This section seeks the biaxial strain in the (100) plane at which NbAlO4 (P2_12_12) attains an in-plane stress of 3.23 GPa, to within 0.30 GPa, using vdW-DF-cx as implemented in SIESTA. Calculations are available only at -1, -0.5, +0.5 and +1 %, so the answer can be given only in terms of these settings.

At +0.5 %, the initial run produces 1.67 GPa. It is established that more stretching needs more tensile stress. As the value found up to this point is too low, the search continued at +1 %, where the calculation gave 3.31 GPa. The result is thus within the tolerance, which concludes the search after two runs.